We look for the strain along [100] under uniaxial stress that brings the density of Mo2C (Pbcn) to 9.101 g/cm³, allowing a deviation of 0.007 g/cm³. The runs are PET-MAD-S 1.6 calculations carried out in UPET. Calculations are available only at -3, -1.5, 0, +1.5 and +3 %, so the answer has to be chosen from among these settings.

The search opens with a run at 0 %, which gives 9.075 g/cm³. As the value we have is too low, we use the fact that stretching a crystal usually lowers its density to decide where to go next. This points to −3 %, for which the calculation gives 9.141 g/cm³. The linear estimate from the last two runs is about −1.2 %, so the next run is at the nearest available setting, −1.5 %. It gives 9.105 g/cm³. The result agrees with 9.101 g/cm³ to within the tolerance, and no further runs are needed.